We want to find the biaxial strain in the (001) plane at which CdGeP2 (I-42d) has a density of 4.394 g/cm³, give or take 0.004 g/cm³. To find it, we run PET-OMat-S calculations in UPET 0.3.1. The available settings are limited to -1, -0.5, 0, +0.5 and +1 %.

Our first try is at 0 %, which gives 4.436 g/cm³.

Our current value is too high, and stretching a crystal usually lowers its density. The search therefore moves to +0.5 %, which gives 4.416 g/cm³.

Drawing a straight line through the last two results, we expect the target near +1.05 %. We take the closest available setting, +1 %, and get 4.396 g/cm³.

The search is complete after three runs. The setting +1 % gives 4.396 g/cm³, which meets the target of 4.394 g/cm³.